The biaxial strain in the (010) plane at which BN (Fmm2) reaches a chosen minimum direct gap

The task was to determine the biaxial strain in the (010) plane that brings the minimum direct gap of BN (Fmm2) to 5.180 eV within 0.008 eV. I used r2SCAN in GPAW 26.7.0 for this. Before these calculations, the structures were relaxed with rev-vdW-DF2. Please keep in mind that the runs are restricted to -1, -0.5, 0, +0.5 and +1 %.

At 0 %, the first calculation gave 5.141 eV. This value is too low. As one run does not show which way to go, I tried -0.5 % next, which gave 5.180 eV. With this result the target is met within the tolerance, after two runs.